Matching a wanted minimum direct gap within a set of crystals that contain selenium

Among 12 crystals that contain selenium, we look for one with a minimum direct gap of 3.4 eV, to within 0.1 eV. Each candidate is calculated in turn with rSCAN, using VASP. The crystal structures were relaxed beforehand with r2SCAN+D3(BJ).

The table below lists the known mean atomic mass of each candidate.

| candidate | structure | mean atomic mass (u) |
|---|---|---|
| Zr2Sn3Se10 | C2/m | 89 |
| ZrSe2 | R-3m | 83 |
| WMoSe4 | P-3m1 | 99 |
| Sc6Te7Se2 | C2/m | 88 |
| HSe | P4_12_12 | 40 |
| WMoSe4 | C2/m | 99 |
| W2SeS3 | P2_1/m | 90 |
| Bi6Te7Se2 | C2/m | 154 |
| Bi2SeO5 | Aem2 | 72 |
| Sb6Te7Se2 | C2/m | 119 |
| HfSeS | P2_1/m | 97 |
| WTeSe | P-3m1 | 130 |

In earlier results for crystals that contain selenium, the mean atomic mass and the minimum direct gap mostly move in opposite directions: a higher mean atomic mass tends to come with a smaller minimum direct gap. This informs which candidate we take.

1. For Sb6Te7Se2, the first candidate, the minimum direct gap is 0.3 eV.
2. That is too low, so we turn to a crystal with a lower mean atomic mass: Bi2SeO5, whose mean atomic mass is 72 u. It gives 3.4 eV.

This is the crystal we were looking for, and the search ends here.